**Finding the strain along [001] under uniaxial stress that gives ZrHfO4 (P-4m2) a chosen minimum direct gap**

Using r2SCAN in Quantum ESPRESSO 7.5, we look for the strain along [001] under uniaxial stress at which the minimum direct gap of ZrHfO4 (P-4m2) equals 4.663 eV to within 0.005 eV. The crystal structures had been relaxed with PBE before these calculations. Only the settings -1.5, -1, -0.5 and 0 % can be computed, and the search is restricted to these values.

The search begins at 0 %, with a result of 4.771 eV. Because the first run already sat at the end of the range and came out too high, every remaining setting lies on one side of it. We therefore continued with −1 % and obtained 4.728 eV. The result moved toward the target without reaching it. Going further, to −1.5 %, gives 4.664 eV. With this result inside the tolerance, the search is complete. It took three runs in total.